Among 15 crystals of space group Pmma, one with a formation energy of -2.444 eV/atom, within 0.100 eV/atom, is sought. The formation energy is calculated for one candidate after another with PBE in GPAW. The volume per atom of each candidate is known from earlier calculations and is listed below.

```
candidate,volume per atom (Å³)
GeSn,29.976
AgMo,16.480
CaPbO2,16.767
NbVN2,9.743
Si3Sn,23.758
NbAg,17.580
CuRh,13.388
ZnCdSnO4,13.291
PtRe,15.065
AgW,16.605
HfIrSi2,16.056
PtMo,15.359
HfTiW2O8,11.690
CuAuSn2,21.694
ZnCdGeO4,12.152
```

Among crystals of space group Pmma, a higher formation energy is mostly seen where the volume per atom is larger, according to earlier results. This guides the selection.

A formation energy of -1.889 eV/atom is obtained for the first candidate, CaPbO2.

As the value is too high, CuRh is calculated next, its volume per atom being smaller at 13.388 Å³. The result is 0.116 eV/atom.

For CuRh, the value departs from the target against expectation. Evidently more than the volume per atom matters, and further candidates are calculated. As the value is too high, HfTiW2O8 is calculated next, its volume per atom being smaller at 11.690 Å³. The result is -2.422 eV/atom.

With this result, the search is concluded. This crystal meets the target.